**Screening crystals of space group P31m that contain nitrogen for a wanted band gap**

The question here is which of 9 crystals of space group P31m that contain nitrogen has a band gap of 5.259 eV, within 0.100 eV. We calculate the band gap for one candidate at a time with HSE06 in VASP. The structures used here come from an earlier relaxation with r2SCAN. For each candidate the mean atomic mass is already available:

| candidate | mean atomic mass (u) |
|---|---|
| In6As5N | 89.8 |
| Al6As5N | 45.9 |
| Al5GaN6 | 24.1 |
| In6P5N | 71.5 |
| Sc3Al3Ga5BN12 | 31.0 |
| In6AsN5 | 69.5 |
| Ta2NbCr3N6 | 57.9 |
| Ga6As5N | 67.2 |
| In6Sb5N | 109.3 |

For crystals of space group P31m that contain nitrogen, earlier results suggest that the mean atomic mass and the band gap tend to move in opposite directions: a higher mean atomic mass mostly means a smaller band gap. That guides which candidate to try.

1. The first candidate, Sc3Al3Ga5BN12, gives 3.546 eV.
2. The result is below the target, so we move to a lower mean atomic mass and try Al5GaN6, at 24.1 u. It gives 5.191 eV.

The result falls inside the tolerance, so this crystal is the one we were after.